Here there are 11 films that contain nitrogen, and the goal is the one whose minimum direct gap comes to 1.39 eV, within 0.10 eV. Each candidate is calculated separately with r2SCAN, using VASP 6.6.1. From earlier calculations we already know the mean nearest-neighbour distance of each candidate, which is listed here:

```
candidate	crystal structure	film	mean nearest-neighbour distance (Å)
Sr3CrN3(0001)	P6_3/m	10.4 Å	2.111
YN(001)	rock salt	22.1 Å	2.405
GeSnN2(010)	Ima2	11.5 Å	1.921
YWN3(001)	C2/c	11.6 Å	1.926
Al2PN(010)	Cm	5.2 Å	1.951
KCSN(010)	Pbcm	16.4 Å	1.720
InAlN2(010)	Cm	8.3 Å	1.916
AlGaAsN(11-20)	R3m	7.1 Å	2.001
Ga3AlN4(010)	Cm	7.9 Å	1.873
Au4IN(100)	I-4m2	7.2 Å	2.174
AlN(001)	rock salt	18.2 Å	2.011
```

Earlier results for films that contain nitrogen show that a larger mean nearest-neighbour distance mostly goes with a smaller minimum direct gap, and we use that to pick the next candidate. First up is AlN(001), which gives 3.87 eV. We're above the target, so we pick YN(001), whose mean nearest-neighbour distance of 2.405 Å is larger. That gives 0.57 eV. The value is too low. The next choice is therefore Au4IN(100), which has a smaller mean nearest-neighbour distance of 2.174 Å, and its result is 1.37 eV. So this is the crystal we were looking for.